### Finding the strain along [110] under uniaxial stress that gives ScPO4 (I4_1/amd) the wanted uniaxial stress

The question is simple to state: what strain along [110] under uniaxial stress gives ScPO4 (I4_1/amd) a uniaxial stress of 0.84 GPa, to within 0.20 GPa? Calculations with PBEsol in VASP provide the answer. For this question, I am limited to -1.5, -0.75, +0.75 and +1.5 %.

I start with a run at −1.5 % and obtain −1.70 GPa. My result is too low at this point. Since more stretching needs more tensile stress, the next setting should be −0.75 %. It gives −0.85 GPa. A linear estimate based on the last two runs gives about +0.74 %. Since +0.75 % is the nearest setting available, I run it and find 0.84 GPa. The result is close enough to the target, so I end the search after three runs.